We search 12 crystals of space group I4mm for a maximum zone-centre phonon frequency without LO shift of 672.15 cm⁻¹ within 20.00 cm⁻¹, running SevenNet-l3i5 in SevenNet on one candidate after another.

We already know the mean nearest-neighbour distance of each candidate from earlier calculations, listed here.

| candidate | mean nearest-neighbour distance (Å) |
|---|---|
| TiTaNbN3 | 2.143 |
| KLuIrO4 | 2.080 |
| Mn2Ag3Pd3 | 2.755 |
| FeCoNi | 2.411 |
| BaCuSnS4 | 2.605 |
| BaFe2AsP | 2.463 |
| CeNi2SiGe | 2.488 |
| ZnSn2PbO4 | 2.177 |
| WSnO5 | 1.886 |
| NaLaTiO4 | 2.072 |
| LaAlPbO4 | 2.118 |
| Al3NiRu | 2.509 |

The choice draws on earlier results for crystals of space group I4mm: where the mean nearest-neighbour distance is larger, the maximum zone-centre phonon frequency without LO shift is mostly lower.

The first calculation, for LaAlPbO4, returns a maximum zone-centre phonon frequency without LO shift of 603.90 cm⁻¹. To raise the value, we pick a crystal with a smaller mean nearest-neighbour distance, NaLaTiO4 at 2.072 Å. It gives 665.66 cm⁻¹. This crystal fits the target of 672.15 cm⁻¹, and the search stops here.